### Locating the biaxial strain in the (0001) plane that yields a desired band gap for AlIn3As4 (R3m)

Using VASP with r2SCAN+D4, we search for the biaxial strain in the (0001) plane that brings the band gap of AlIn3As4 (R3m) to 0.279 eV within 0.006 eV. These calculations start from structures relaxed with PBE. Only the settings -1.5, -0.75, 0, +0.75 and +1.5 % are admissible for the calculations.

The first run, at +0.75 %, gives 0.267 eV.

The value is too low. To learn which way to move, a second run at +1.5 % is made, giving 0.232 eV.

The wrong direction was taken, so the next run lies on the other side, at 0 %. It gives 0.299 eV.

The search ends without a matching setting. Adjacent settings 0 % and +0.75 % bracket the target of 0.279 eV, yet both miss the tolerance. The nearer result belongs to +0.75 % (0.267 eV), and interpolation gives an estimate of about +0.47 %.

The table below summarizes every run in chronological order.

| strain (%) | band gap (eV) |
|---|---|
| 0.75 | 0.267 |
| 1.5 | 0.232 |
| 0 | 0.299 |